### Using biaxial strain in the (10-10) plane to adjust the band gap of Al3InO6 (R3)

The question is this. At which biaxial strain in the (10-10) plane does the band gap of Al3InO6 (R3) reach 5.83 eV, within 0.01 eV? We answer it with calculations using PBE0@PBE in GPAW 26.7.0. A different method, PBE, was used to relax the structures first. The choice is restricted. Runs are possible at -1.5, -0.75, 0, +0.75 and +1.5 %, and not at values in between.

We start at -1.5 %. The result is 6.00 eV.

The first setting tried was the outermost one available. The value it produced was too high. Only one direction is left open. The next run uses -0.75 % and returns 5.96 eV.

Drawing a straight line through the last two results, we expect the target near +1.69 %. We run at +1.5 %, the closest setting available, and obtain 5.76 eV.

The last two runs define a straight line. It meets the target at about +0.71 %, so we take the nearest setting, +0.75 %. The result is 5.83 eV.

That is close enough to 5.83 eV, and we can stop here.